Calculations at the PET-MAD-S 1.6+D3(BJ) level with UPET 0.3.1 were used to find the strain along [110] under uniaxial stress for which the uniaxial stress of Ba2ZnWO6 (Fm-3m) equals -5.0 GPa to within 0.4 GPa. The search is limited to the values -2.4, -1.2, +1.2 and +2.4 %, at which calculations can be performed.

A first run at +2.4 % gave 3.9 GPa. The value obtained so far was too high. Since more stretching needs more tensile stress, the search moved to +1.2 %, which gave 2.0 GPa. From a straight line through the two most recent points, the target is expected at about -3.2 %. The run at -2.4 %, the nearest available setting, yielded -4.8 GPa. With this value, the target is reproduced within the tolerance, and the search was terminated.